At which biaxial strain in the (100) plane does the density of SnS (Pnma) reach 5.332 g/cm³, within 0.020 g/cm³? Calculations with rev-vdW-DF2 in VASP 6.6.1 should answer this. Keep in mind that runs are restricted to -3, -1.5, 0, +1.5 and +3 %.

Run one is at +1.5 % and yields 4.988 g/cm³. We are too low at the moment. Since stretching a crystal usually lowers its density, -1.5 % is the sensible next step. It comes out at 5.208 g/cm³. A linear estimate from the last two points puts the target near -3.2 %. We run the closest available setting, -3 %, and get 5.320 g/cm³. Good enough. The search is finished.

All runs described above, in the order they were made:

```json
[
  {"strain (%)": 1.5, "density (g/cm³)": 4.988},
  {"strain (%)": -1.5, "density (g/cm³)": 5.208},
  {"strain (%)": -3, "density (g/cm³)": 5.320}
]
```